To find where the minimum direct gap of In4CdP4S (R3m) equals 0.384 eV within 0.004 eV, we vary the biaxial strain in the (0001) plane and calculate each setting with PBEsol in VASP. We compute this quantity only at -1, 0, +1 and +2 %.

At 0 %, the calculation yields 0.460 eV. A second run at -1 % gives 0.468 eV. It is needed because the first value is too high and one run does not show which way to move. We reverse direction and run at +1 %, because the last step led away from the target, and obtain 0.431 eV. This moves toward the target without reaching it. A further step to +2 % gives 0.387 eV. The result meets the tolerance, and no further runs are needed.